Among 12 crystals that contain aluminium, we want one whose band gap is 2.46 eV, within 0.20 eV. The band gap is calculated for each candidate in turn, with HSE06@PBE in GPAW. Structural relaxation was done separately and earlier, with r2SCAN.

Here is the known mean atomic mass for every candidate.

| candidate | structure | mean atomic mass (u) |
|---|---|---|
| AlGaIn2S5O | Cm | 50.26 |
| AlSb | zinc blende | 74.37 |
| Al3GaIn2Sb6 | Cm | 92.57 |
| AlGa3InAs4P | Cm | 68.16 |
| Al3InAsP3 | Cm | 45.45 |
| AlAs | zinc blende | 50.95 |
| AlInAsP | Pm | 61.92 |
| Al3Sb2As | Imm2 | 66.56 |
| Al3InAs4 | P-43m | 61.93 |
| Li2AlGaO4 | Pc | 21.82 |
| Y3AlF12 | Im-3m | 32.60 |
| Al5InSbAs5 | Pm | 62.18 |

Earlier work on crystals that contain aluminium gives a useful rule of thumb: higher mean atomic mass, mostly smaller band gap. That is what steers the next pick.

The first candidate is AlGaIn2S5O, and its band gap comes out at 1.46 eV.

Since the value is too low, we try Al3InAsP3, which has a lower mean atomic mass of 45.45 u. Result: 2.18 eV.

Too low. Next is Y3AlF12, whose mean atomic mass is lower at 32.60 u, and it gives 8.80 eV.

Summary of where the search ended: after three runs, the results and the guiding rule point to a mean atomic mass between 32.60 u and 45.45 u. None of the candidates we have not yet tried sits in that window. For reference, the nearest value we found was 2.18 eV, for Al3InAsP3.